The mean nearest-neighbour distance of Al2GaAs2P (P3m1) should come to 2.433 Å, give or take 0.001 Å. We vary the strain along [0001] under uniaxial stress and compute the mean nearest-neighbour distance with SevenNet-l3i5 in SevenNet. The available settings are -1, -0.5, 0, +0.5 and +1 %. No other settings can be run.

A first calculation at 0 % returns 2.428 Å. Because stretching a crystal usually moves its atoms apart, a result that is too low calls for a move toward +0.5 %. That run gives 2.430 Å. A straight line through the last two runs reaches the target near +1.25 %. The closest available setting is +1 %, which gives 2.433 Å. This is within the tolerance, so the search ends.

The runs appear below in the order in which they were done.

```
strain (%)  mean nearest-neighbour distance (Å)
0                                         2.428
0.5                                       2.430
1                                         2.433
```